# HfTiSi2Ge2 (C2): setting the mean nearest-neighbour distance by means of the strain along [001] under uniaxial stress

To determine the strain along [001] under uniaxial stress at which HfTiSi2Ge2 (C2) attains a mean nearest-neighbour distance of 2.6559 Å, within 0.0020 Å, a series of PBE calculations was carried out in VASP. Only the settings -1.6, -0.8, 0, +0.8 and +1.6 % can be examined, as the runs are restricted to these values.

The value obtained at 0 %, the starting point, is 2.6427 Å. It is known that stretching a crystal usually moves its atoms apart. As the result so far was too low, the search continued with +0.8 %, yielding 2.6517 Å.

The last step went in the right direction but not far enough, so the next calculation is made further on, at +1.6 %. It gives 2.6593 Å. The search thus closes without a match. The results at +0.8 % and +1.6 % lie on either side of the target of 2.6559 Å, with +1.6 % the nearer at 2.6593 Å, but neither is within the tolerance. Joining the two results by a straight line puts the target at approximately +1.24 %.